Among 12 point defects in crystals that contain phosphorus, we search for a change in volume per atom of 1.62 %, with a tolerance of 0.10 %. The change in volume per atom is calculated for one candidate after another, with r2SCAN in the unnamed code. For each candidate, the distance to the site's neighbours is already known from earlier calculations. The table shows these values.

| candidate | crystal structure | defect | mean distance to neighbours (Å) |
|---|---|---|---|
| CdGeP2 | I-42d | Te-doped, cell of 40 atoms | 2.7797 |
| Ta2AsP | Imm2 | 5.56% Hf | 2.6124 |
| AuPS4 | I-4 | Si-doped, cell of 24 atoms | 2.1528 |
| AlGaIn2As2P2 | Fmm2 | Pb-doped, cell of 32 atoms | 2.7329 |
| Al4Ga2As3P3 | P3m1 | Ge-doped, cell of 48 atoms | 2.4606 |
| In6PN5 | P3m1 | Zn-doped, cell of 48 atoms | 2.1000 |
| MgPt5P | P4/mmm | Cl-doped, cell of 28 atoms | 2.5335 |
| Al3CuP2Se2 | P-4m2 | S-doped, cell of 32 atoms | 2.4345 |
| In3Sb2P | P3m1 | Pb-doped, cell of 24 atoms | 2.9250 |
| Ga2InAs2P | P3m1 | Si-doped, cell of 24 atoms | 2.3686 |
| TaNbP2 | Pc | Te-doped, cell of 32 atoms | 2.6750 |
| BaCd2P2 | P-3m1 | S-doped, cell of 30 atoms | 2.8228 |

Earlier results for point defects in crystals that contain phosphorus show a trend. Those with a larger distance to the site's neighbours mostly have a larger change in volume per atom. I used this to choose the next candidate.

The first candidate is S-doped Al3CuP2Se2. Its change in volume per atom comes out as -0.44 %. That value is too low. We move to a larger distance to the site's neighbours and take Pb-doped In3Sb2P, whose distance to the site's neighbours is 2.9250 Å. The result is 1.68 %. This is within the tolerance. So this crystal is the one, found after two runs.